Finding a target density among crystals of space group P2/m

Which of these 8 crystals of space group P2/m reaches a density of 5.566 g/cm³, to within 0.200 g/cm³? Candidates were calculated one by one, PBEsol in VASP 6.6.1.

Mean atomic mass is available for all candidates beforehand:

```
candidate    mean atomic mass (u)
GaInB2N4                       33
AlCuAg2                        77
Zr3Hf2Ti3N8                    55
Mg2ZnGe3S6                     44
La4SeSO4                       73
NaAgO4                         32
Si3GeO8                        24
Si5C                           25
```

Previous results for crystals of space group P2/m say that a higher mean atomic mass mostly means a higher density, at least within this group. The search relies on that.

The calculated density of Zr3Hf2Ti3N8, the first candidate, is 8.512 g/cm³.

Too high, so next a crystal with a lower mean atomic mass: Si5C (25 u), which gives 2.584 g/cm³.

Fitting a line through the last two results gives a mean atomic mass of roughly 40 u. Of the remaining crystals, Mg2ZnGe3S6 comes closest with 44 u, and gives 4.045 g/cm³.

Nothing found. Going by the data collected and the rule the search follows, the window for mean atomic mass is 44 u to 55 u, and no remaining candidate sits inside it. The nearest value came from Mg2ZnGe3S6: 4.045 g/cm³.